Our goal is a mean nearest-neighbour distance of 2.223 Å, within 0.010 Å, among 11 crystals that contain hafnium. We run MACE-MPA-0 in MACE on one candidate at a time. Before starting, here is the mean atomic mass of every candidate, taken as known.

```
candidate    structure  mean atomic mass (u)
HfO          rock salt                 97.24
Zr2HfTiSe8       I-42m                 86.71
Sr2HfTiO6       P4/mmm                 49.76
HfTiTa2O8         Immm                 59.69
HfNb3O8           Cmmm                 48.77
HfWO5             Pmm2                 63.19
Hf2TiSnO8        P-42m                 54.30
Zr3HfRu2N6       P-3m1                 61.53
ZrHfNbN3          I4mm                 67.44
HfWMoC2            R3m                 96.46
Ba3SrHf4O12      Im-3m                 70.28
```

Among crystals that contain hafnium, a higher mean atomic mass mostly goes with a larger mean nearest-neighbour distance, according to earlier results. That helps us decide which candidate to try. Our first candidate, Hf2TiSnO8, gives a mean nearest-neighbour distance of 1.992 Å. The value is below the target, so we go to a higher mean atomic mass. Ba3SrHf4O12, with 70.28 u, gives 2.267 Å. A straight line through the last two results puts the target at a mean atomic mass of about 67.72 u. Among the remaining candidates, ZrHfNbN3 comes nearest (67.44 u), and it gives 2.227 Å. With this result, the crystal we were after has been found.